# Control of the mean nearest-neighbour distance of SiO2 (P3_121) by way of the pressure

This search looks for the pressure at which the mean nearest-neighbour distance of SiO2 (P3_121) equals 1.610 Å, with a tolerance of 0.001 Å. The calculations are done with LDA in VASP. Calculations are available only at 0, 3, 6, 9 and 12 GPa.

Run one is made at 9 GPa and gives 1.605 Å. So far the result is too low. It is known that pressure usually brings the atoms closer together. The search therefore moves to 6 GPa, which gives 1.607 Å. The target has not yet been reached in this direction, so 3 GPa, further along, is tried next and gives 1.610 Å. With the target at 1.610 Å, the result falls within the tolerance. The search therefore stops.

All runs are collected in the following table, in chronological order.

```
pressure (GPa)  mean nearest-neighbour distance (Å)
9                                             1.605
6                                             1.607
3                                             1.610
```